This search examines 10 crystals of space group P-6m2 for a mean nearest-neighbour distance of 2.17 Å, with a tolerance of 0.03 Å. Each candidate is calculated individually with r2SCAN, using the unnamed plane-wave code.

The following table gives the known mean atomic mass for every candidate.

\begin{tabular}{lr}
\hline
candidate & mean atomic mass (u) \\
\hline
NbRuN2 & 55 \\
K2ZnHgAs2 & 82 \\
AuPd2Sn & 132 \\
Ta2AsP & 117 \\
MgAg7 & 97 \\
ScCdSi & 62 \\
Mo2PN & 59 \\
Au3Pt & 196 \\
Ba6BiSbN2 & 118 \\
KSrCO3F & 29 \\
\hline
\end{tabular}

The choice of candidates is guided by earlier results for crystals of space group P-6m2, in which a higher mean atomic mass mostly accompanies a larger mean nearest-neighbour distance.

The search begins with KSrCO3F, which gives 1.83 Å. As the result falls short of the target, the next candidate should have a higher mean atomic mass. K2ZnHgAs2, at 82 u, is chosen and yields 2.89 Å. A linear estimate from the last two results places the target near a mean atomic mass of 46 u. The nearest remaining candidate is NbRuN2, with 55 u, which yields 2.18 Å. The search among the crystals is therefore complete, with this crystal meeting the target of 2.17 Å.